### Matching of a target change in volume per atom within a set of phosphorus-doped crystals that contain nitrogen

The task is to identify which of 9 phosphorus-doped crystals that contain nitrogen has a change in volume per atom of 1.9 % within 0.1 %. Candidates are calculated one after another with SevenNet-0, using SevenNet 0.13.0. The distance to the site's neighbours of each candidate, known from earlier calculations, is listed in the following table.

```
candidate  crystal structure                                                              defect  mean distance to neighbours (Å)
TaNb2N3                P-6m2                                           P-doped, cell of 24 atoms                            2.409
Hf3Ti2N5                C2/m                                           P-doped, cell of 30 atoms                            2.382
Hf4CN3                  R-3m                                           P-doped, cell of 32 atoms                            2.446
TiTaCN                   R3m                                           P-doped, cell of 28 atoms                            2.379
ZrNbCN                P4/mmm  P-doped, +3.6% biaxial strain in the (001) plane, cell of 32 atoms                            2.495
Hf2CN                   R-3m                                           P-doped, cell of 28 atoms                            2.466
Zr3CN2                 P-6m2                                           P-doped, cell of 36 atoms                            2.488
GaAlN2                   R3m                                           P-doped, cell of 28 atoms                            2.270
TaNO                  P2_1/c                                           P-doped, cell of 24 atoms                            2.414
```

Among phosphorus-doped crystals that contain nitrogen, earlier results indicate that the change in volume per atom is mostly smaller where the distance to the site's neighbours is larger. This trend was used in selecting candidates. The calculation for P-doped GaAlN2, chosen as the first candidate, gives 5.3 %. As the value exceeds the target, a candidate with a larger distance to the site's neighbours is chosen, namely P-doped Zr3CN2 (2.488 Å), which yields 1.9 %. As this value lies within the tolerance of the target, the search among the crystals was concluded with this candidate.